Using PET-MAD-S 1.6 in UPET, the pressure is varied until the lattice thermal conductivity at 300 K of LiCoO2 (R-3m) lies within 1 W/(m K) of 30 W/(m K). Only the settings 0, 1.5, 3 and 6 GPa were available for the runs.

Starting at 6 GPa, the calculation gives 37 W/(m K). Starting at the edge of the range produced a result that was too high. The search therefore continues on the one remaining side with 1.5 GPa, for which the calculation gives 27 W/(m K). The last two runs, joined by a straight line, point to about 2.9 GPa. The run is made at 3 GPa, the nearest available setting, with a result of 30 W/(m K). That result lies close enough to 30 W/(m K), so no further run is needed.